Sought: the strain along [110] under uniaxial stress that gives LiAl (Fd-3m) a volume per atom of 15.934 Å³ ± 0.020 Å³. Method: PBEsol. Program: the unnamed code. Calculations are available only at -2, -1, 0, +1 and +2 %.

Run 1: 0 %, result 15.775 Å³.

It is known that stretching a crystal usually gives it more volume. As the value so far is too low, the search continued with +2 %. The result was 15.933 Å³. This is within the tolerance of the target, and the search ends.